The aim here is to find which of 12 point defects in crystals that contain selenium has a change in volume per atom of -8.5 % within 0.3 %, calculating the change in volume per atom with rVV10 in the unnamed plane-wave code for one candidate at a time. Known from earlier work, the distance to the site's neighbours of each candidate appears in the table below.

```json
[
  {"candidate": "HfSe2", "crystal structure": "CdI2 type", "defect": "Sb-doped, cell of 27 atoms", "mean distance to neighbours (Å)": 2.828},
  {"candidate": "NbMoTe2Se2", "crystal structure": "P-6m2", "defect": "Sb-doped, cell of 24 atoms", "mean distance to neighbours (Å)": 2.830},
  {"candidate": "Ge4TeSeS2", "crystal structure": "Pm", "defect": "Bi-doped, cell of 32 atoms", "mean distance to neighbours (Å)": 2.862},
  {"candidate": "VSe2", "crystal structure": "CdI2 type", "defect": "Br-doped, cell of 27 atoms", "mean distance to neighbours (Å)": 2.702},
  {"candidate": "ZrHf2Se4S2", "crystal structure": "Cm", "defect": "Br-doped, cell of 27 atoms", "mean distance to neighbours (Å)": 2.861},
  {"candidate": "AuSe", "crystal structure": "C2/m", "defect": "Br-doped, cell of 24 atoms", "mean distance to neighbours (Å)": 2.653},
  {"candidate": "NbSe2", "crystal structure": "P6_3/mmc", "defect": "P-doped, cell of 54 atoms", "mean distance to neighbours (Å)": 2.470},
  {"candidate": "InSe", "crystal structure": "P-6m2", "defect": "25% Re", "mean distance to neighbours (Å)": 2.462},
  {"candidate": "NbWTeSe3", "crystal structure": "P3m1", "defect": "Bi-doped, cell of 24 atoms", "mean distance to neighbours (Å)": 2.847},
  {"candidate": "W2Te3Se", "crystal structure": "P3m1", "defect": "16.7% As", "mean distance to neighbours (Å)": 2.560},
  {"candidate": "Ta2MoTe2Se4", "crystal structure": "P3m1", "defect": "Cl-doped, cell of 36 atoms", "mean distance to neighbours (Å)": 2.508},
  {"candidate": "SnSe2", "crystal structure": "CdI2 type", "defect": "Ag-doped, cell of 27 atoms", "mean distance to neighbours (Å)": 2.818}
]
```

The choice of candidates was guided by a trend seen earlier for point defects in crystals that contain selenium: where the distance to the site's neighbours is larger, the change in volume per atom is mostly larger as well.

The first calculation, for Br-doped ZrHf2Se4S2, gives a change in volume per atom of 0.7 %. Since the result lies above the target, the next candidate has a smaller distance to the site's neighbours. It is InSe with 25% Re, at 2.462 Å, and it gives -8.5 %. This is the crystal the search was looking for, so no further candidates were examined.